We seek the biaxial strain in the (0001) plane at which CuSe (P6_3/mmc) has a volume per atom of 20.348 Å³ (tolerance 0.040 Å³). The volume per atom is calculated with PBE, using VASP. We may carry out runs at -0.75, 0, +0.75 and +1.5 % and at no intermediate or additional settings.

Run 1 at 0 %: 20.596 Å³.

At present the value is too high. It is known that stretching a crystal usually gives it more volume, so the search moves to −0.75 %. This gives 20.351 Å³.

The result agrees with the target of 20.348 Å³ within the tolerance, so no further runs are needed.